The aim was to find the biaxial strain in the (0001) plane at which the volume per atom of Ga4InSb3P2 (R3m) reached 27.3 Å³, within 0.1 Å³. Calculations with PET-OMat-S in UPET were used to answer this. The set of settings at which runs could be made was restricted to -1.5, -0.75, 0, +0.75 and +1.5 %.

A first calculation was made at +0.75 %. The result was 27.7 Å³.

At this point the result was too high. It is known that stretching a crystal usually gives it more volume. The search therefore moved to 0 %, which gave 27.4 Å³. This value was accepted as within the tolerance, which ended the search.